**Tuning the lattice parameter b of NbV2Si6 (C222) by pressure**

This section determines the pressure at which the lattice parameter b of NbV2Si6 (C222) reaches 7.9869 Å, within 0.0040 Å, using PBEsol calculations in GPAW 26.7.0. Runs can be carried out at 0, 2, 4 and 6 GPa, and at no other setting.

The first run, at 6 GPa, gives 7.8999 Å.
Physical reasoning fixes the next step. The present value is too low, and pressure usually shortens the lattice parameters, so the search continues with 2 GPa, giving 7.9554 Å.
The last two runs, joined by a straight line, point to roughly -0.3 GPa. At 0 GPa, the closest setting that can be used, the result is 7.9843 Å.
This satisfies the tolerance, which concludes the search.

The runs are summarized below in the sequence in which they were made.

```
pressure (GPa)	b (Å)
6	7.8999
2	7.9554
0	7.9843
```